### Screening crystals that contain zirconium for a specified elastic constant C11

The target is an elastic constant C11 of 80.6 GPa, within 3.0 GPa, among 12 crystals that contain zirconium. Calculations with PBE+D3(BJ) in the unnamed code were done for one candidate at a time.

Values of the mean nearest-neighbour distance from earlier calculations are available for all the candidates and are listed in the table.

| candidate | structure | mean nearest-neighbour distance (Å) |
|---|---|---|
| ZrSnS4 | P-3m1 | 2.569 |
| Zr2CS2 | I4/mmm | 2.393 |
| ZrWS4 | P-3m1 | 2.485 |
| ZrNb2SnS8 | P3m1 | 2.517 |
| Zr2Te3Se | P3m1 | 2.834 |
| ZrTiSe4 | P-3m1 | 2.616 |
| ZrSn3S8 | P-3m1 | 2.578 |
| Zr2Hf3Se10 | P-3m1 | 2.676 |
| ZrMoS4 | P-6m2 | 2.485 |
| Zr3HfSe8 | P-3m1 | 2.675 |
| ZrSeS | P-3m1 | 2.621 |
| ZrSnSe2S2 | P3m1 | 2.618 |

For crystals that contain zirconium, earlier results suggest that a larger mean nearest-neighbour distance usually goes with a lower elastic constant C11. This trend helped to decide which candidate to try next.

For the first candidate, ZrWS4, the elastic constant C11 is 171.2 GPa. Since the result is too high, I moved to Zr2Hf3Se10, whose mean nearest-neighbour distance is larger at 2.676 Å, and this gives 118.1 GPa. A linear estimate based on the last two results suggests a mean nearest-neighbour distance of about 2.811 Å. Of the remaining crystals, Zr2Te3Se (2.834 Å) lies nearest to this, and its result is 81.2 GPa. As this falls within the tolerance, this crystal is the one sought, and no further crystals were examined.